For ScInN2 (R-3m), the strain along [1-100] under uniaxial stress is sought at which the band gap comes to 2.243 eV, within 0.006 eV. Each run is a calculation with r2SCAN in the unnamed code. Relaxation of the crystal structures was carried out in advance with PBE. The set of settings at which calculations were possible is limited to 0, +1.5, +3 and +4.5 %.

At 0 %, the initial run yields 2.278 eV. A value that is too high at an extreme setting leaves only one direction open. Accordingly, +1.5 % was examined next, and it gave 2.259 eV.

Drawing a straight line through the two most recent results suggests about +2.8 %. The run is therefore made at +3 %, the nearest available setting, and yields 2.242 eV. This lies within the tolerance around the target of 2.243 eV, and the search ends after three runs.